Search over biaxial strain in the (001) plane for a set volume per atom of LaHO2 (P2_1/m)

The question is which biaxial strain in the (001) plane brings the volume per atom of LaHO2 (P2_1/m) to 12.783 Å³, within 0.030 Å³. Calculations with PBEsol in VASP 6.6.1 answer it. The set of possible settings is limited to -4.5, -3, -1.5 and 0 %.

At -4.5 %, the first result is 12.350 Å³.

So far the result is too low. Since stretching a crystal usually gives it more volume, the next setting is -1.5 %. It gave 12.803 Å³.

This matches the target within the tolerance. The search ends here.

For an exact 12.783 Å³, interpolation between runs suggests about -1.63 %.